## Biaxial strain in the (001) plane at which HfO2 (Pca2_1) attains the wanted density

The biaxial strain in the (001) plane at which the density of HfO2 (Pca2_1) reaches 10.49 g/cm³ within 0.03 g/cm³ is sought. It is determined by PBE calculations with VASP. The settings available for runs are limited to -2, -1, 0, +1 and +2 %.

Starting at +2 %, the result is 10.05 g/cm³.

It is known that stretching a crystal usually lowers its density. With the current value too low, +1 % was therefore chosen next, and 10.20 g/cm³ was obtained.

Linear estimation from the last two runs gives about -0.9 %. The run is made at -1 %, the closest available, with the result 10.50 g/cm³.

Since the target is reached within the tolerance, the search is complete.